# Exercise: the pressure that gives W3MoSe8 (P-6m2) a chosen density

Problem: for W3MoSe8 (P-6m2), which pressure brings the density to 8.92 g/cm³ within 0.05 g/cm³? Each trial is a PBE+D3(BJ) calculation in VASP. We may compute the crystal at 0, 2, 4 and 8 GPa and at no other setting.

The first run, at 2 GPa, gives 9.23 g/cm³. So far the result is too high, and pressure raises the density. This points to 0 GPa, which gives 8.92 g/cm³. This matches 8.92 g/cm³ within the tolerance, which ends the search.